The aim here is to find the pressure that gives NiRuSi2 (P4/mmm) a Fermi velocity of 4.604 ×10⁵ m/s, within 0.007 ×10⁵ m/s. All runs use PBE, in CP2K. The calculations cover only the settings 0, 1.5, 3 and 6 GPa.

The first run, at 1.5 GPa, gives 4.586 ×10⁵ m/s.

The result is too low, but one run cannot show which way to move. A second run at 6 GPa gives 4.694 ×10⁵ m/s.

The target lies between the results at 1.5 GPa and 6 GPa. So the next run is at 3 GPa, between the two. It gives 4.620 ×10⁵ m/s.

Neither 1.5 GPa nor 3 GPa reaches 4.604 ×10⁵ m/s within the tolerance, though the target lies between their results. These two settings are neighbours, so no setting fits. Of the two, 3 GPa is closer, with 4.620 ×10⁵ m/s. A straight line through both results meets the target near 2.3 GPa.